### Which crystal to pick among crystals of space group Pm-3 for a target longitudinal speed of sound

Among 10 crystals of space group Pm-3, the task is to find one with a longitudinal speed of sound of 7.137 km/s, within 0.040 km/s. Candidates were run with r2SCAN in the unnamed plane-wave code, one by one.

The table lists the volume per atom of the candidates, as obtained in earlier calculations.

| candidate | volume per atom (Å³) |
|---|---|
| V6AlSn | 14.4 |
| V6SnSb | 14.9 |
| Nb6CoRh | 16.6 |
| Ti6AlNi | 15.7 |
| Nb6BiSb | 18.8 |
| Nb6AlIr | 17.2 |
| V6SiSn | 13.9 |
| Ta6AlNi | 16.8 |
| V6CoRh | 12.9 |
| V6GeSn | 14.2 |

Earlier data on crystals of space group Pm-3 point the way here. Those with a larger volume per atom mostly show a lower longitudinal speed of sound.

Starting with V6SnSb, the calculated longitudinal speed of sound is 5.893 km/s.

Below the target, so the search turns to a smaller volume per atom. For V6CoRh, with a volume per atom of 12.9 Å³, the result is 7.142 km/s.

The search is finished: this is the crystal that was sought, found after two runs.